**Finding which of the crystals of space group Cm reach a wanted band gap**

A band gap of 0.767 eV, within 0.100 eV, is the target. The 9 candidates are crystals of space group Cm, and each is calculated individually with HSE06@PBE in GPAW. Each crystal structure had first been relaxed using r2SCAN. For all candidates, the mean atomic mass is known in advance. It is listed in the following table.

| candidate | mean atomic mass (u) |
|---|---|
| Al4GaSb4As | 74 |
| LaAl2Bi5O12 | 71 |
| Mg4Te3S | 64 |
| Al3In3As5P | 69 |
| Zn2Cd3HgSe6 | 95 |
| Cd3Te2Se | 112 |
| Zr2Si2SO7 | 32 |
| Ge2SnSe3 | 83 |
| NaLiY2Te4 | 90 |

Within crystals of space group Cm, earlier results show a trend. Those whose mean atomic mass is higher mostly have a band gap that is smaller. This trend guides which candidate is taken next. Al3In3As5P is calculated first. The result is 1.398 eV. Since the result is too high, Ge2SnSe3 is chosen next for its higher mean atomic mass of 83 u. It yields 0.476 eV. A straight line through the last two results puts the target at a mean atomic mass of about 79 u. Of the crystals left, Al4GaSb4As comes nearest (74 u) and gives 1.389 eV. The search ended after three runs without a match. The results so far and the rule that guided the search place the wanted crystal at a mean atomic mass between 74 u and 83 u. None of the untried candidates has a mean atomic mass in that interval. The closest result was that of Ge2SnSe3, at 0.476 eV.